The question is which of 12 crystals of space group P2/m reaches a Debye temperature of 276.9 K to within 20.0 K. Candidates are calculated one after another with PET-OMat-S+D3(BJ) in UPET.

The candidates and their volume per atom, as obtained in earlier calculations, are set out below.

```
candidate    volume per atom (Å³)
Y3Sc2InN6                  13.080
Y2ScAlN4                   12.117
Al2PBrCl2                  26.183
Sc5AlN6                    10.774
K8SnPbI12                  40.273
Ca2Mg4Se3S3                20.244
FeSeS                      14.716
YSc2InN4                   12.390
Sc2AlIn3N6                 11.544
CaSc2Te2Se2                27.489
ScAlIn2N4                  11.252
YAl2InN4                   10.812
```

Within crystals of space group P2/m, the volume per atom and the Debye temperature have so far tended to move in opposite directions, those with a larger volume per atom mostly having a lower Debye temperature. This informs the selection.

The first candidate is YSc2InN4, and its Debye temperature comes out at 640.5 K.

Since the value lies above the target, CaSc2Te2Se2 is chosen for its larger volume per atom of 27.489 Å³. Its result is 268.6 K.

The crystal sought has thus been found, and the search is complete.